Which of 14 crystals that contain antimony has an effective hole mass of 0.29 mₑ, within 0.02 mₑ? To answer this, the effective hole mass is calculated for one candidate at a time with PBEsol in VASP. Values of the band gap for all candidates, obtained in earlier calculations, are collected in the table below.

| candidate | band gap (eV) |
|---|---|
| InAlSb2 (R3m) | 0.401 |
| Ti4Co3IrSb4 (P-43m) | 0.815 |
| GaAlSb2 (I-42d) | 0.728 |
| Ca8Bi3SbO2 (Amm2) | 0.762 |
| Ca4Sb2O (I4/mmm) | 0.801 |
| CaAlSbO (P6_3mc) | 1.290 |
| Ga5SbAs2P2 (Cm) | 0.492 |
| K5Sr2Sb3 (I4/mmm) | 0.533 |
| Al2GaInSb4 (P-42m) | 0.299 |
| Co4SbAs3S4 (R3) | 0.642 |
| Li18SbAs5 (P-62m) | 0.493 |
| TiIrSb (half-Heusler) | 0.831 |
| Al6SbAs2P3 (C2) | 0.850 |
| Ga6SbAsP4 (Cm) | 0.737 |

Previous work on crystals that contain antimony shows that a larger band gap usually goes with a larger effective hole mass. Within crystals that contain antimony, this serves as a guide when choosing which candidate to calculate. For InAlSb2, the first candidate, the effective hole mass comes out at 0.07 mₑ. This is too low, so the next candidate has a larger band gap: GaAlSb2, with 0.728 eV. It gives 0.10 mₑ. That falls short, so the next candidate is Al6SbAs2P3, with a larger band gap of 0.850 eV. The calculation gives 0.28 mₑ. This is the crystal sought, as its value is close enough to 0.29 mₑ.